Which of the crystals of space group P3m1 that contain nitrogen meets a target mean nearest-neighbour distance

This search uses PET-MAD-S 1.6 in UPET to calculate the mean nearest-neighbour distance of 12 crystals of space group P3m1 that contain nitrogen, one at a time, until one comes to 2.04 Å within 0.03 Å.

Each candidate's mean atomic mass is already available. Here they are.

| candidate | mean atomic mass (u) |
|---|---|
| ScAl2InN4 | 33.7 |
| AlGa2SbN2 | 52.7 |
| Ga3AsN2 | 52.0 |
| Zr2HfCN2 | 66.8 |
| TaNb2N3 | 68.1 |
| GaIn2Sb2N | 92.8 |
| ScIn5N6 | 58.6 |
| AlB5N6 | 13.8 |
| AlGaB2N4 | 21.8 |
| In3AsN2 | 74.6 |
| Al3AsN2 | 30.6 |
| Al3P2N | 26.2 |

Earlier results for crystals of space group P3m1 that contain nitrogen show that those with a higher mean atomic mass mostly have a larger mean nearest-neighbour distance, which helps guide the choice.

The first candidate is GaIn2Sb2N, with a mean nearest-neighbour distance of 2.42 Å.

Too high, so the next pick has a lower mean atomic mass. That is AlGa2SbN2, at 52.7 u, and it comes out at 2.06 Å.

This is the crystal we were looking for, found after two runs.